The aim was a lattice parameter a of 8.5773 Å for Si4GeSnO12 (C2), within 0.0900 Å, by varying the pressure. Calculations used rigid-ion Morse in LAMMPS. Only 0, 2, 4 and 8 GPa are available as settings for the runs.

The first run, at 4 GPa, gives 8.8431 Å.

It is known that pressure usually shortens the lattice parameters. The result so far was too high, so the next setting was 8 GPa. This gave 8.3833 Å.

No setting met the tolerance. The target of 8.5773 Å lies between the results for 4 GPa and 8 GPa, which are neighbouring settings, but neither result is close enough. The closest is 8 GPa, with 8.3833 Å. A straight line between the two results reaches the target at about 6.3 GPa.